Minimum optical phonon frequency of In4SbAsP2 (P-4m2) as a function of pressure

The pressure is varied until the calculated minimum optical phonon frequency of In4SbAsP2 (P-4m2) comes within 1 cm⁻¹ of 34 cm⁻¹. All runs use PBEsol in VASP 6.6.1. Results may be obtained at 0, 2, 4, 6 and 8 GPa, but not at intermediate or other settings.

A first calculation at 0 GPa gives a value of 38 cm⁻¹.
At the limit of the range the value obtained was higher than required. The search therefore moves inward to 2 GPa, for which the calculation gives 37 cm⁻¹.
A straight line through the last two runs reaches the target at about 8.0 GPa. The nearest available setting, 8 GPa, gives 14 cm⁻¹.
The results at 2 GPa and 8 GPa bracket the target. The intermediate setting 6 GPa gives 26 cm⁻¹.
Drawing a straight line through the two latest results gives about 4.7 GPa for the target. The run is made at 4 GPa, the nearest available setting, and yields 34 cm⁻¹.
This satisfies the tolerance. In total the search comprised five runs.